Tuning the in-plane stress of NiPdRh4S8 (F-43m) by varying the biaxial strain in the (001) plane

Runs with PBE in Quantum ESPRESSO 7.5 are to find the biaxial strain in the (001) plane at which the in-plane stress of NiPdRh4S8 (F-43m) is −1.665 GPa, within 0.300 GPa. Runs are possible only at -2.4, -1.2, +1.2 and +2.4 %.

The first setting, +2.4 %, gives 2.811 GPa. Value too high. Because more stretching needs more tensile stress, the search moves to +1.2 %. Result: 1.468 GPa. A straight line through the last two results points to about −1.6 %. −1.2 % is the nearest setting and gives −1.852 GPa. That meets the target of −1.665 GPa within tolerance after three runs. Search complete.